Here the share of Al replaced by B is varied until the lattice parameter a of Al3Ga3Sb5As (Cm) comes to 21.60 Å, allowing 0.09 Å either way. Each run is an LDA calculation in the unnamed code. The set of settings is fixed at 0, 33.3, 66.7 and 100 %, and runs outside that set are not possible.

The first calculation is at 0 % and yields 22.06 Å.

The first run used a setting at one end of the range, and its value came out too high. That leaves only the settings on one side, so the next run uses 33.3 %. It gives 21.56 Å. That falls within the tolerance around the target, which ends the search.